Among 15 crystals that contain zinc, we look for a bulk modulus of 111.93 GPa, within 5.00 GPa. One candidate at a time, SevenNet-0 calculations in SevenNet give the bulk modulus. Earlier calculations give the formation energy for every candidate, as the following table shows.

| candidate | structure | formation energy (eV/atom) |
|---|---|---|
| ZnAgSbO4 | I-4 | -1.0251 |
| HfZn3Ga3 | R-3m | -0.1623 |
| ZnSn3Te4 | Pm-3m | -0.2541 |
| Mg2ZnCd2Te5 | R3m | -0.6491 |
| K2ZnH4 | I4/mmm | -0.1685 |
| Zn2SiSnAs4 | Ama2 | -0.1620 |
| ZnCo3Si5 | P3m1 | -0.3709 |
| NaZn2TlF6 | Pmm2 | -2.2607 |
| ZnCdSiO4 | Imma | -1.6823 |
| MgZnGa4O8 | F-43m | -1.9882 |
| Ca3ZnS4 | Pm-3m | -1.6757 |
| MgZn3Se4 | R3m | -0.8477 |
| CaZnO2 | I4_1/amd | -2.1490 |
| Zn2SeS | P3m1 | -0.7519 |
| Zn2SnPbAs4 | Ama2 | -0.1032 |

We choose candidates using a trend from earlier results for crystals that contain zinc: where the formation energy is higher, the bulk modulus is mostly lower.

We start with Mg2ZnCd2Te5, which gives 36.59 GPa. The result is too low. Next comes MgZnGa4O8, whose formation energy is lower at -1.9882 eV/atom, and it yields 160.72 GPa. A straight line through the last two results puts the target at a formation energy of about -1.4619 eV/atom. Of the crystals left, Ca3ZnS4 comes nearest, with -1.6757 eV/atom. It gives 64.28 GPa. Fitting a straight line to the last two results gives about -1.8301 eV/atom for the formation energy. The closest candidate left is ZnCdSiO4 (-1.6823 eV/atom), which yields 147.02 GPa. After four runs, no remaining candidate has a formation energy between -1.6823 eV/atom and -1.6757 eV/atom, which is where the results and the search rule put the wanted crystal. The closest result comes from ZnCdSiO4, with 147.02 GPa.